**Screening films with (010) faces for a target electron affinity**

Task: among 13 films with (010) faces, find one with an electron affinity of 4.046 eV ± 0.050 eV. Each candidate is calculated separately with HSE06@PBE in GPAW. Geometries come from an earlier relaxation with PBEsol.

For every candidate, the band gap is already available from previous calculations and is listed below.

| candidate | crystal structure | film | band gap (eV) |
|---|---|---|---|
| Al2GaInN4(010) | Cm | 6.4 Å | 2.76 |
| AlGa2N3(010) | Imm2 | 4.7 Å | 2.50 |
| SiGeN2O(010) | Cc | 5.6 Å | 3.42 |
| TeO2(010) | P2_12_12_1 | 4.9 Å | 4.50 |
| Ge3TeSeS(010) | Cm | 7.9 Å | 1.25 |
| Ga5SbAs4(010) | Imm2 | 10.2 Å | 0.86 |
| Si2Ge(010) | Imma | 5.8 Å, H-capped | 2.01 |
| ZrHfSO3(010) | – | 10 Å, S at the surface | 3.70 |
| Li2TaNbO6(010) | Amm2 | 9.8 Å | 5.10 |
| ZnSiS3(010) | Cc | 22.2 Å | 2.75 |
| Ga4InAs2P3(010) | Cm | 4.0 Å | 2.39 |
| Ta2O5(010) | Pmmn | 6.5 Å | 3.79 |
| YTaO4(010) | P2_1/c | 4.9 Å | 6.08 |

Guide for the choice: in earlier results for films with (010) faces, the electron affinity was mostly smaller where the band gap was larger. The first candidate is SiGeN2O(010), with an electron affinity of 3.822 eV. Below the target. Next is Al2GaInN4(010), whose band gap is smaller at 2.76 eV, with a result of 3.697 eV. Al2GaInN4(010) gives a result further from the target than its band gap would suggest. The band gap is not all that counts, and the search goes on. Since that is too low, Si2Ge(010), with a smaller band gap of 2.01 eV, is next. Result: 2.887 eV. The result for Si2Ge(010) moved away from the target, against the rule of thumb, so the band gap is not all that matters. Since that is too low, Ga5SbAs4(010), with a smaller band gap of 0.86 eV, is next. Result: 4.011 eV. It meets the target 4.046 eV, and the search ends with this crystal.